At which thickness of a film with (110) faces does the ionisation energy of BN (zinc blende) come to 6.727 eV, within 0.007 eV? This was answered with PBEsol calculations in VASP. Runs were possible only at 3.8, 8.9, 14 and 19.1 Å.

Run 1 was made at 14 Å and gave 6.712 eV.

Too low, but one point did not fix the direction. A second run at 19.1 Å gave 6.729 eV. That met the target of 6.727 eV within the tolerance, which closed the search.